The target is a band gap of 3.48 eV, within 0.30 eV. There are 11 crystals of three elements to choose from. Candidates are calculated one by one, using HSE06 in VASP. The crystal structures were relaxed beforehand with PBEsol. The mean atomic mass is already available for all candidates. The table gives it.

```
candidate          mean atomic mass (u)
Sc2AlN3 (P-3m1)                    26.5
RbLaO2 (R-3m)                      64.1
Mg2SbCl (R3m)                      51.5
HfSi2O6 (C222)                     36.7
TaFeO4 (I-4m2)                     50.1
B2SbN (P3m1)                       39.3
SrCaGe (Pnma)                      66.8
Y3AlO6 (R3)                        39.0
MgNi2Te3 (P6_322)                  87.4
TaWO4 (P-42_1m)                    71.5
RbLiSe (P4/nmm)                    57.1
```

Earlier results for crystals of three elements show a trend. Those with a higher mean atomic mass mostly have a smaller band gap. This guides the choice. The first candidate is SrCaGe. Its band gap comes out at 0.84 eV. The value falls short. So the search moves to a lower mean atomic mass. Next is TaFeO4, with 50.1 u. It yields 3.45 eV. This crystal meets the target of 3.48 eV. The search is complete.